Finding the right share of As replaced by Sb for a target lattice parameter a of InAs (zinc blende)

The question here: at what share of As replaced by Sb does the lattice parameter a of InAs (zinc blende) reach 6.1213 Å, within 0.0200 Å? We answer it with r2SCAN calculations in the unnamed code. In this set of calculations, runs are possible at 0, 25, 50, 75 and 100 % and nowhere in between.

Starting at 25 %, we obtain 6.2251 Å. This lies above the target. To see which way the value moves, we run at 50 % as well and get 6.3370 Å. Drawing a straight line through the last two results, we expect the target at about 2 %. At 0 %, the nearest setting we can use, the result is 6.1087 Å. This lands close enough to 6.1213 Å, and we stop.